### Search for a target ionisation energy among films with (100) faces

Which of 15 films with (100) faces has an ionisation energy of 6.99 eV, within 0.09 eV? To answer this, the ionisation energy is computed for each candidate in turn, with HSE06 in VASP. Before these calculations, the structures had been relaxed with LDA. The band gap of each candidate, known from earlier calculations, is listed in the following table.

```
candidate         crystal structure                    film  band gap (eV)
SiSn(100)                      Pmma         4.1 Å, H-capped          2.543
BaBiClO2(100)                  Cmcm                   5.8 Å          3.722
TiO2(100)                      C2/m                  17.3 Å          4.400
Bi2Se3(100)                    Pnma                  11.6 Å          1.498
CeO2(100)                  I4_1/amd                   8.5 Å          3.497
Zr2Hf3O10(100)                    –  9 Å, Zr at the surface          4.471
Pb5SeS4(100)                 I4/mmm                   8.3 Å          1.640
Hf3Ti2O10(100)                    –  9 Å, Ti at the surface          3.121
Sc2GeTe2Se2(100)               Imm2                   8.3 Å          0.932
HfO2(100)                         –  9 Å, Hf at the surface          4.605
ScIn3Te2Se2(100)                  –  8 Å, Se at the surface          1.217
GaInSb2(100)                 Pmn2_1                   6.6 Å          1.073
Ga2S3(100)                     Imm2                   3.6 Å          3.790
ScIn3Te2S2(100)                   –   8 Å, S at the surface          1.286
SiGe2(100)                   Pmn2_1         7.8 Å, H-capped          1.918
```

In selecting candidates, use was made of the observation that films with (100) faces with a larger band gap mostly have a higher ionisation energy, according to earlier results.

For the first candidate, ScIn3Te2Se2(100), the ionisation energy comes out as 5.73 eV.

The value falls short of the target. The next candidate therefore has a larger band gap: Hf3Ti2O10(100), at 3.121 eV, which gives 6.71 eV.

From the last two results, a linear estimate gives a band gap of roughly 3.665 eV. The nearest remaining candidate, BaBiClO2(100), has 3.722 eV and gives 6.98 eV.

This crystal is therefore the one sought.